Target: an ionisation energy of 5.59 eV, within 0.10 eV. Candidates: 12 films that contain oxygen. Each is calculated with PBE0@PBE in GPAW 26.7.0, one at a time. The crystal structures were relaxed beforehand with PBEsol.

The following table gives the band gap of every candidate. The values come from earlier calculations.

| candidate | crystal structure | film | band gap (eV) |
|---|---|---|---|
| Y2Si3N4O3(100) | P-42_1m | 7.6 Å | 3.4 |
| In2Si2O7(110) | C2/m | 15.6 Å | 4.9 |
| LaYO3(010) | P2_1/m | 5.6 Å | 4.6 |
| GaPN2O(010) | Cm | 13.2 Å | 5.2 |
| GaInO3(0001) | R-3 | 9.4 Å | 4.2 |
| ZrHfO4(010) | Pc | 10.1 Å | 6.0 |
| KAgSiO3(001) | C2/c | 7.5 Å | 4.6 |
| SiGeN2O(100) | P2_1 | 9.6 Å | 5.1 |
| LiNbO3(001) | C2/c | 19.6 Å | 5.2 |
| LaNbO4(001) | I4_1/a | 8.6 Å | 6.7 |
| LaTaSi2O8(100) | I-4m2 | 10.3 Å | 5.7 |
| GeO2(100) | P4_12_12 | 10.0 Å | 5.9 |

The choice is guided by earlier results for films that contain oxygen. In these, the ionisation energy is mostly higher where the band gap is larger.

A first calculation on ZrHfO4(010) gives 8.62 eV. This is too high. A crystal with a smaller band gap is next: GaInO3(0001), with 4.2 eV. It gives 8.06 eV. The result exceeds the target. We move to Y2Si3N4O3(100), with a smaller band gap of 3.4 eV, and get 5.61 eV. This is the crystal sought. The search ends after three runs.